### Searching crystals that contain vanadium for a target density

One candidate at a time, PBE calculations in Quantum ESPRESSO give the density of 11 crystals that contain vanadium, with the aim of reaching 5.9 g/cm³ within 0.2 g/cm³.

Each candidate's mean atomic mass is known beforehand and is shown in the following table.

| candidate | structure | mean atomic mass (u) |
|---|---|---|
| KVH3 | cubic perovskite | 19 |
| HfVO4 | P-4m2 | 49 |
| VW3Si8 | Immm | 69 |
| V3Ga2Fe3C2 | P-4m2 | 48 |
| VBi2AsO8 | I-4 | 56 |
| VNi4Mo | C2/m | 64 |
| TiV3O8 | Cmmm | 27 |
| V6GaSi | Pm-3 | 50 |
| Nb2V3C5 | I4/mmm | 40 |
| HfV2IrO8 | C2/m | 50 |
| V4ZnC3 | P6_3/mmc | 38 |

In earlier results for crystals that contain vanadium, a higher density is mostly found together with a higher mean atomic mass. This helps in picking the next candidate.

1. VW3Si8 is calculated first. Its density is 8.5 g/cm³.
2. This is above the target, and V3Ga2Fe3C2 is chosen next for its lower mean atomic mass of 48 u. It yields 6.8 g/cm³.
3. A straight line through the last two results puts the target at a mean atomic mass of about 37 u. Of the candidates left, V4ZnC3 comes nearest (38 u), and it gives 6.0 g/cm³.

The search ends here, as this crystal is the one that was looked for.